## Screening crystals that contain bismuth for a specified band gap

The search covers 9 crystals that contain bismuth, of which one with a band gap of 3.396 eV, to within 0.100 eV, is required. Each candidate is calculated individually with HSE06 in VASP 6.6.1. The structures used here are those obtained from a previous relaxation with PBEsol. Known values of the mean atomic mass for all candidates are collected in the table below.

```
candidate              mean atomic mass (u)
GaBiAsP (Pmm2)                           96
AgMo2BiO8 (I-4)                          53
Sc2FeBiO6 (Cm)                           45
Sr2ScBiO6 (R-3)                          53
B3BiSbAs (P3m1)                          73
CaMg2Bi2 (P-3m1)                        101
BiSbTe3 (C2)                            143
Cs2LiBiBr6 (P4/mmm)                      96
LaPtBi (half-Heusler)                   181
```

Earlier results for crystals that contain bismuth show that those with a higher mean atomic mass mostly have a smaller band gap, and this guides the choice of candidates. For BiSbTe3, the first candidate, the calculation yields 0.348 eV. The result lies below the target. A candidate with a lower mean atomic mass is therefore selected, namely AgMo2BiO8, at 53 u, and its calculation yields 3.378 eV. Accordingly, this is the crystal that was looked for, and no further candidates need be examined.